**Which of the crystals that contain aluminium has the wanted transverse speed of sound**

Which of 12 crystals that contain aluminium has a transverse speed of sound of 5.356 km/s, within 0.200 km/s? We calculate the transverse speed of sound with PET-OMAD-S+D3(BJ) in UPET, one candidate at a time.

For each candidate, the volume per atom is already known from earlier calculations:

```json
[
  {"candidate": "YSc2AlN4 (Cmmm)", "volume per atom (Å³)": 11.0},
  {"candidate": "Sc3AlN4 (Pm-3m)", "volume per atom (Å³)": 10.3},
  {"candidate": "AlIn2Sb3 (P3m1)", "volume per atom (Å³)": 31.5},
  {"candidate": "Al2Ga4P5N (C2)", "volume per atom (Å³)": 17.8},
  {"candidate": "Sc2Al3GaN6 (Cm)", "volume per atom (Å³)": 9.3},
  {"candidate": "AlN (rock salt)", "volume per atom (Å³)": 8.1},
  {"candidate": "AlCuSi2N4 (I-4)", "volume per atom (Å³)": 9.6},
  {"candidate": "AlIn3N4 (Pmm2)", "volume per atom (Å³)": 13.8},
  {"candidate": "AlSb (wurtzite)", "volume per atom (Å³)": 28.2},
  {"candidate": "Y2Al3In3N8 (R-3m)", "volume per atom (Å³)": 11.1},
  {"candidate": "Sc4AlInN6 (C2/m)", "volume per atom (Å³)": 10.7},
  {"candidate": "AlBAsN (R3m)", "volume per atom (Å³)": 12.1}
]
```

Among crystals that contain aluminium, a larger volume per atom mostly goes with a lower transverse speed of sound, as earlier results show. The search uses this to choose its candidates.

1. Starting with Al2Ga4P5N, we find a transverse speed of sound of 3.543 km/s.
2. This is too low, so the next candidate has a smaller volume per atom: Sc2Al3GaN6, with 9.3 Å³. It gives 6.036 km/s.
3. A larger volume per atom should bring the value down, so we try AlBAsN (12.1 Å³) and find 4.544 km/s.
4. A straight line through the last two results puts the target at a volume per atom of about 10.6 Å³. Among the crystals left, Sc4AlInN6 comes nearest with 10.7 Å³, and it gives 5.210 km/s.

The crystal thus fulfils the condition, and the search ends after four runs.